Which of 11 crystals that contain scandium has a band gap of 2.4 eV, within 0.1 eV? We calculate the band gap for one candidate at a time with r2SCAN in GPAW 26.7.0. Structure relaxation was done with PBEsol prior to the calculations listed here.

Known mean atomic mass of each candidate:

| candidate | mean atomic mass (u) |
|---|---|
| ScAlPd2 (Heusler) | 71.2 |
| ScAl5N6 (R3) | 22.0 |
| Sc2GaN3 (I4/mmm) | 33.6 |
| ScAl3In2N6 (P31m) | 36.6 |
| ScP (rock salt) | 38.0 |
| ScAlGa2In2N6 (Cm) | 43.8 |
| Ba2ScTaO6 (Fm-3m) | 59.7 |
| ScAlB2N4 (Pm) | 18.7 |
| ScZn2GaIn2O8 (Pm) | 43.1 |
| LaSc3As4 (Pm-3m) | 71.7 |
| ScAs (rock salt) | 59.9 |

The search relies on a rule for crystals that contain scandium. From earlier results, those with a higher mean atomic mass mostly show a smaller band gap.

We start with ScP. It gives 0.0 eV. This falls short. The next candidate, ScAlB2N4, has a lower mean atomic mass of 18.7 u. Its result is 2.4 eV. This crystal is the match. The search took two runs.